### A crystal with the wanted minimum direct gap among crystals that contain aluminium

Among 11 crystals that contain aluminium, I look for one with a minimum direct gap of 1.85 eV, within 0.10 eV, calculating one candidate at a time with RPBE in GPAW 26.7.0. These values use structures that I first relax with PBEsol. I start from the known mean atomic mass of the candidates, listed here.

| candidate | mean atomic mass (u) |
|---|---|
| AlN (P6_3/mmc) | 20.49 |
| YAlN2 (C2) | 35.98 |
| AlGa5In2P8 (P3m1) | 53.31 |
| AlGa3O6 (R3) | 33.21 |
| YAlInN3 (P2_1) | 45.45 |
| Y2AlGaO6 (P-6m2) | 37.05 |
| AlGa2N3 (P6_3mc) | 34.74 |
| Al5Ga2InAs6P2 (Pm) | 56.29 |
| La2ScAlO6 (Fm-3m) | 44.58 |
| AlIn2As3 (P3m1) | 80.23 |
| ScAlGaInO6 (Cm) | 35.25 |

I let earlier results for crystals that contain aluminium guide the choice. In those, the minimum direct gap is mostly smaller where the mean atomic mass is higher.

My first calculation is for ScAlGaInO6 and gives 3.01 eV. Too high, so I move to a higher mean atomic mass. AlGa5In2P8 has 53.31 u and comes out at 0.88 eV. Going by a straight line through the last two results, the target lies near a mean atomic mass of 45.09 u. The closest remaining candidate is YAlInN3, at 45.45 u, which gives 2.31 eV. I have no untried candidate left in the range that matters. The data and the search rule put the mean atomic mass of the wanted crystal between 45.45 u and 53.31 u, yet every remaining crystal lies outside that window. YAlInN3 comes closest with 2.31 eV.